Calculations with LDA in Elk determine at which pressure the Fermi velocity of Al2CoNi (P4/mmm) comes to 4.22 ×10⁵ m/s within 0.01 ×10⁵ m/s. The available settings are limited to 0, 4, 8, 12 and 16 GPa.

We start at 12 GPa and obtain 4.15 ×10⁵ m/s.
The value falls short of the target. To find the direction, we run a second calculation at 8 GPa, which gives 4.11 ×10⁵ m/s.
The last two runs define a straight line that meets the target at about 19.0 GPa. We therefore calculate at 16 GPa, the nearest option, which gives 4.22 ×10⁵ m/s.
This value is within the tolerance, which ends the search.